## Selecting from sheets that contain antimony a crystal of given minimum direct gap

The question here is which of 10 sheets that contain antimony has a minimum direct gap of 1.123 eV, within 0.020 eV. The minimum direct gap is calculated with rVV10 in the unnamed code, for one candidate at a time. Previous calculations have already established the mean nearest-neighbour distance of the candidates, and these values are listed here.

| candidate | form | mean nearest-neighbour distance (Å) |
|---|---|---|
| BiSb5Te6Se3 | single layer | 3.03 |
| Sb2Se3 | 2 layers | 2.70 |
| Bi4Sb2Te9 | 2 layers | 3.11 |
| In2Bi2Sb2Te9 | single layer | 3.03 |
| SnBiSbS4 | 2 layers | 2.82 |
| ScSbTe2Se | single layer | 2.89 |
| SnBiSbTe4 | parallel, Te over Bi | 3.13 |
| SbS2 | 2 layers | 2.35 |
| Bi5SbTe9 | 2 layers | 3.13 |
| InGe2SbS5 | single layer | 2.69 |

Earlier results for sheets that contain antimony show that those with a larger mean nearest-neighbour distance mostly have a smaller minimum direct gap. This guides the choice among the candidates.

A first calculation, for Sb2Se3, gives 0.823 eV. Since the result falls short of the target, we turn to a smaller mean nearest-neighbour distance and take SbS2, with 2.35 Å, which gives 1.219 eV. Since the result exceeds the target, we turn to a larger mean nearest-neighbour distance and take InGe2SbS5, with 2.69 Å, which gives 0.981 eV. With the value of 1.219 eV for SbS2 as the nearest result, the search has reached its end. What has been computed so far, read together with the rule that shaped the search, requires a mean nearest-neighbour distance between 2.35 Å and 2.69 Å. Among the candidates still untried, none has a mean nearest-neighbour distance in that range.